The search here runs through 9 crystals that contain oxygen, looking for a transverse speed of sound of 4.372 km/s within 0.100 km/s. Each candidate is calculated in turn with r2SCAN+SOC, using the unnamed code.

Previous calculations supply the mean nearest-neighbour distance for all of the candidates, collected here.

```
candidate,structure,mean nearest-neighbour distance (Å)
WO3,ReO3 type,1.90
ReO3,ReO3 type,1.87
SrTaNO2,C2/m,2.13
SrTaNO2,Pmc2_1,2.09
SrBiBrO2,Cmcm,2.49
TcO3,ReO3 type,1.87
SrBiIO2,Cmcm,2.54
TiSiO4,C2,1.69
MoO3,ReO3 type,1.89
```

A useful pattern holds for crystals that contain oxygen in earlier results: a larger mean nearest-neighbour distance mostly comes with a lower transverse speed of sound.

A calculation for SrBiBrO2 opens the search and yields 1.864 km/s. To bring the value up, a crystal with a smaller mean nearest-neighbour distance is chosen: WO3, at 1.90 Å. It gives 4.424 km/s. That matches the target of 4.372 km/s, so this crystal is the one sought.